The question here is which of 11 crystals that contain titanium has a band gap of 2.20 eV, within 0.08 eV, with the band gap calculated for one candidate at a time at the LDA level in FLEUR. Before these calculations, all structures were relaxed using HSE06.

Each candidate's mean atomic mass, known from the outset, is collected in the table that follows.

| candidate | mean atomic mass (u) |
|---|---|
| Ba4ZrHfTi2O12 (I4/mmm) | 55 |
| TiSiO4 (I-4m2) | 23 |
| ZrTiO4 (Pmma) | 34 |
| TiNiGe (half-Heusler) | 60 |
| Ba2HfTiO6 (P4/mmm) | 60 |
| TiSnO4 (I-4m2) | 38 |
| ZrTiO4 (I-4m2) | 34 |
| TiZn2GeO6 (R3) | 35 |
| Ti2NiPtGe2 (P-4m2) | 82 |
| SrTiO3 (cubic perovskite) | 37 |
| TiZnO3 (R3c) | 32 |

For crystals that contain titanium, earlier results show that the mean atomic mass and the band gap mostly move in opposite directions, with a higher mean atomic mass usually coinciding with a smaller band gap, and the search made use of this.

Calculated first, SrTiO3 has a band gap of 1.79 eV. The value lies below the target, which points to a candidate whose mean atomic mass is lower. For TiSiO4, with 23 u, the result is 2.14 eV. With a result of 2.14 eV, TiSiO4 satisfies the target of 2.20 eV, and the search ends after two runs.